PET-MAD-S 1.6+D3(BJ) calculations in UPET are run on 12 crystals that contain phosphorus, one at a time, until one shows a bulk modulus of 179.46 GPa within 4.00 GPa.

Known volumes per atom from earlier calculations, one per candidate:

\begin{tabular}{lrr}
\hline
candidate & structure & volume per atom (Å³) \\
\hline
Ga6In6Sb9As2P & P1 & 29.46 \\
Ga2In2SbAsP2 & Pm & 25.20 \\
Al3As2P & Cc & 21.78 \\
In5Sb3P2 & R3m & 30.56 \\
In7P6N & Imm2 & 23.66 \\
Ga8P5N3 & I-4m2 & 16.42 \\
In6Sb2As3P & Pmm2 & 29.52 \\
OsP2 & Pnnm & 14.46 \\
Al2SbP & R3m & 24.42 \\
InBPN & P3m1 & 13.70 \\
Ga5AsP4 & R3m & 20.39 \\
Al6SbAsP4 & Cm & 21.92 \\
\hline
\end{tabular}

The choice follows a trend from earlier results for crystals that contain phosphorus: where the volume per atom is larger, the bulk modulus is mostly lower.

The first calculation, for Ga5AsP4, gives a bulk modulus of 77.79 GPa. This is too low, so the next candidate has a smaller volume per atom: OsP2, at 14.46 Å³. It gives 179.20 GPa. That matches the target of 179.46 GPa, and the search among the crystals stops here.